For Nb3Co12Mo (P4/mmm), the biaxial strain in the (001) plane is sought at which the volume per atom equals 12.10 Å³ within a tolerance of 0.02 Å³. The calculations use PBE in VASP. At settings other than -1, 0, +1 and +2 %, no runs could be done.

The first run, at 0 %, gives 11.84 Å³.

The current result is too low, and stretching a crystal usually gives it more volume. This fixes the side on which the next setting is chosen. At +2 % the calculation gives 12.09 Å³.

This lies within the tolerance, and the search ends after two runs.